The goal is to find, among 10 crystals that contain beryllium, a crystal whose effective hole mass is 0.370 mₑ to within 0.050 mₑ. The effective hole mass was computed with PBEsol in VASP 6.6.1, candidate by candidate. For each candidate, the band gap is already available from earlier calculations:

```
candidate	structure	band gap (eV)
BeGeAsP	I2_12_12_1	0.588
Be3HgS4	P-43m	2.301
BeAl2SiAs4	I-42m	1.046
KBe2BBr2O3	R32	4.769
Zn2Be3Cd2Se7	R3m	1.153
CaBe2N2	P-3m1	1.832
Be3CdSeS3	R3m	0.733
Zn3Be2SeS4	R3m	2.708
BeAg2SiS4	P1	1.622
MgBeSe2	P3m1	2.554
```

What helps here is that, in earlier results for crystals that contain beryllium, a larger band gap has mostly come with a larger effective hole mass. So the band gap can guide which one to check.

I started with BeAl2SiAs4, which gives 0.234 mₑ. The value falls short, so the search moves to a larger band gap. BeAg2SiS4, with 1.622 eV, comes out at 1.364 mₑ. A straight line through the last two results puts the target at a band gap of about 1.115 eV. Of the candidates left, Zn2Be3Cd2Se7 is closest (1.153 eV), and it gives 0.451 mₑ. After three runs, I have to report that the search came up empty. The results and the search rule both point to a band gap somewhere between 1.046 eV and 1.153 eV, and there's no untried candidate in that interval. Zn2Be3Cd2Se7's value of 0.451 mₑ was the nearest we got.